**Finding the share of O replaced by S that gives Ca3SiO (Imma) a chosen gap between filled and empty levels**

Using the unnamed code with r2SCAN, runs at several values of the share of O replaced by S are made until the gap between filled and empty levels of Ca3SiO (Imma) is within 0.03 eV of 0.43 eV. Runs are available only at the following settings: 0, 8.33, 12.5 and 25 %.

The search starts at 0 %, which gives 0.29 eV. The search started at one end of the range of settings. That first value was too low, so the search has to head the other way. Trying 12.5 % gives 0.52 eV.

The last two runs, joined by a straight line, give an estimate of about 7.6 %. The next run therefore goes to 8.33 %, the nearest available setting, giving 0.45 eV. That is within the tolerance, so the search ends here.